## Minimum direct gap among crystals of space group R3m

This search looks for a crystal among 10 crystals of space group R3m whose minimum direct gap comes to 3.69 eV, to within 0.10 eV. Each is calculated in turn with AM05 in Quantum ESPRESSO 7.5. The crystal structures used here had been relaxed with PBEsol. Known mean atomic mass for each candidate:

| candidate | mean atomic mass (u) |
|---|---|
| AlGa4P5 | 46.07 |
| Ga3BP4 | 42.98 |
| Zn5Te4Se | 91.63 |
| AlInP2 | 50.94 |
| Cd4HgTe5 | 128.82 |
| ScZnAlO4 | 28.76 |
| Cd2Pb3SeS4 | 105.36 |
| Al4InN5 | 29.28 |
| Sc2O3 | 27.58 |
| AlGa3P4 | 45.01 |

For crystals of space group R3m, a higher mean atomic mass has mostly gone with a smaller minimum direct gap in earlier results. That trend steers the selection. The first crystal calculated is Al4InN5, with a minimum direct gap of 1.38 eV. Result too low. Next candidate Sc2O3, mean atomic mass 27.58 u, lower than before. Result 3.63 eV. The result is close enough to 3.69 eV, so this crystal is the one. Search finished.